Tuning the volume per atom of Cd3TeSe2 (Cmc2_1) by biaxial strain in the (010) plane

At which biaxial strain in the (010) plane does the volume per atom of Cd3TeSe2 (Cmc2_1) reach 29.391 Å³, within 0.070 Å³? We answer this with PBEsol calculations in VASP 6.6.1. The calculations can be set up for the following settings and no others: -2, -1, 0, +1 and +2 %.

At 0 %, the first calculation yields 30.126 Å³. It is known that stretching a crystal usually gives it more volume. The value so far is too high, so the next run uses -1 %, with a result of 29.781 Å³. The linear estimate from the last two runs is about -2.1 %. We use the closest setting, -2 %, and get 29.436 Å³. This falls within the tolerance. The search is complete after three runs.